**Adjusting strain along a shortest lattice vector under uniaxial stress to reach a chosen electron affinity in Bi5SbTe8Se (single layer)**

The aim of this search is to find the strain along a shortest lattice vector under uniaxial stress at which the electron affinity of Bi5SbTe8Se (single layer) reaches 4.581 eV, within 0.007 eV. Each setting is checked by a calculation with PBEsol in the unnamed plane-wave code. Runs are possible only at the following settings: -0.75, 0, +0.75 and +1.5 %.

The first run, at 0 %, gives 4.533 eV. The value lies below the target. Since one run alone does not reveal the direction, a second run is made at +1.5 %, which gives 4.630 eV. A linear estimate based on the last two runs gives about +0.74 %, and the run at the nearest available setting, +0.75 %, results in 4.580 eV. With this, the target of 4.581 eV is met within the tolerance, and no further runs are needed.